Finding the strain along [110] under uniaxial stress that gives K2TaSbO6 (P4/mmm) the right band gap

This search looks for the strain along [110] under uniaxial stress that brings the band gap of K2TaSbO6 (P4/mmm) to 1.10 eV, to within 0.01 eV, using rSCAN in VASP. These calculations started from structures already relaxed with r2SCAN. Runs are available at 0, +1, +2 and +3 % and at no other settings.

The search begins at +3 %, where the result is 1.01 eV. The search began at the edge of the range, where the result turned out too low. That narrowed the options to settings on one side only, and the following run, with +2 %, gives 1.10 eV. That is within the tolerance, so the search ends there, after two runs.